Calculations with MACE-MPA-0 in MACE 0.3.16 were used to find the strain along [001] under uniaxial stress at which the density of VRh3 (Cu3Au type) came to 10.633 g/cm³, to within 0.007 g/cm³. Runs were available for 0, +0.8, +1.6 and +2.4 %, and only for these.

The search began at 0 %, which gave 10.718 g/cm³. The result up to this point was too high, and stretching a crystal usually lowers its density. The search accordingly moved to +1.6 %, where the value was 10.650 g/cm³. The step had been in the right direction but too short. The next run, at +2.4 %, went further and gave 10.614 g/cm³. Neither +1.6 % nor +2.4 % gave a result within the tolerance, although the target of 10.633 g/cm³ lay between their results and no available setting lay between them. The closest result was 10.650 g/cm³, for +1.6 %. A straight line between the two results reached the target at about +1.98 %.

Every run mentioned above appears in the table that follows, ordered as it was carried out.

```
strain (%)	density (g/cm³)
0	10.718
1.6	10.650
2.4	10.614
```